I search for the biaxial strain in the (0001) plane at which the maximum zone-centre phonon frequency without LO shift of AlInAsP (P3m1) comes to 414.73 cm⁻¹, accepting a deviation of 0.50 cm⁻¹. Each run is a GFN1-xTB calculation in tblite. The settings available to me are -1, -0.5, 0, +0.5 and +1 %, and nothing in between.

At 0 % I obtain 409.44 cm⁻¹. Since the result is too low and a single run shows no direction, I add a run at −0.5 %. It yields 412.14 cm⁻¹.

A straight line through the last two runs reaches the target at about −0.98 %. The nearest available setting is −1 %, which gives 414.83 cm⁻¹. With this I have met the target of 414.73 cm⁻¹ after three runs.